Control of lattice parameter c in TiGeO4 (P-4m2) by pressure

At which pressure does the lattice parameter c of TiGeO4 (P-4m2) reach 5.375 Å, within 0.010 Å? This is answered by calculations with SevenNet-0 in SevenNet. Runs can be carried out at 0, 2, 4 and 8 GPa, and at no other setting.

We begin at 0 GPa, which yields 5.678 Å. So far the value is too high. It is known that pressure usually shortens the lattice parameters. The search therefore moves to 2 GPa, with the result 5.582 Å. The last two results, joined by a straight line, meet the target at about 6.3 GPa. At 8 GPa, the available setting closest to this, the result is 5.382 Å. This meets the target of 5.375 Å within the tolerance. The search is complete.